We have 12 sheets that contain cadmium and want the one whose ionisation energy is 6.78 eV, give or take 0.10 eV. Using HSE06@PBE in GPAW, we compute the ionisation energy candidate by candidate. The structures used here had already been relaxed with PBE+D3(BJ).

The table lists the band gap of each candidate, as known from earlier calculations.

| candidate | form | band gap (eV) |
|---|---|---|
| Cd2AsI | single layer | 1.001 |
| CaCdH4O4 | 2 layers | 4.365 |
| ZnCd3Se4 | 2 layers | 2.201 |
| In2Cd2O5 | single layer | 1.915 |
| CdMoTeO6 | 2 layers | 4.504 |
| CaCdBr4 | 3 layers | 4.285 |
| Cd2HgCl6 | 2 layers | 4.034 |
| CaCdCl4 | 2 layers | 5.306 |
| CdHgBr4 | 2 layers | 3.124 |
| CdGeCl6 | single layer | 3.876 |
| ZnCdBr4 | 2 layers | 4.207 |
| ZnCdCl4 | 2 layers | 5.213 |

Among sheets that contain cadmium, a larger band gap mostly goes with a higher ionisation energy, according to earlier results. That helps us pick the next candidate. We begin with CaCdCl4, which gives 8.98 eV. The value is too high. Going to a smaller band gap, the next candidate is CdHgBr4 at 3.124 eV, giving 7.74 eV. A linear estimate from the last two results points to a band gap of roughly 1.435 eV. The closest remaining candidate is Cd2AsI, at 1.001 eV, which gives 4.61 eV. A straight line through the last two results puts the target at a band gap of about 2.473 eV. Of those left, ZnCd3Se4 comes nearest (2.201 eV), and it gives 6.42 eV. Let's close this search. Our rule and the runs so far tell us the right crystal should sit between 2.201 eV and 3.124 eV in band gap. There is no remaining candidate in that interval. Of everything we computed, ZnCd3Se4 came closest, with 6.42 eV.